The search covers 12 crystals of space group R3m that contain antimony. Target: a minimum direct gap of 0.32 eV, within 0.04 eV. Each candidate is calculated in turn, with LDA in VASP 6.6.1. The mean nearest-neighbour distance of every candidate is known from earlier calculations. It is listed below.

| candidate | mean nearest-neighbour distance (Å) |
|---|---|
| Sb2TeSeS | 2.81 |
| ScSbTeSe2 | 2.77 |
| InAlSb2 | 2.69 |
| NbSbC2 | 2.09 |
| Al3Ga2Sb5 | 2.64 |
| VSbC2 | 1.98 |
| TaSbC2 | 2.08 |
| GaAlSb2 | 2.63 |
| Al5SbAs3P | 2.44 |
| Al2SbAs | 2.50 |
| Al2BiSb | 2.67 |
| ScNbCo2Sb2 | 2.50 |

Earlier results for crystals of space group R3m that contain antimony show a trend. Those with a larger mean nearest-neighbour distance mostly have a smaller minimum direct gap. This guides the choice.

Candidate one is Al5SbAs3P. Result: 0.74 eV. The result exceeds the target. So the search moves to a larger mean nearest-neighbour distance, picking InAlSb2 (2.69 Å). The result is 0.47 eV. The result is too high. Next is Sb2TeSeS, with a larger mean nearest-neighbour distance (2.81 Å). It gives 0.33 eV. This is the crystal sought. The search ends after three runs.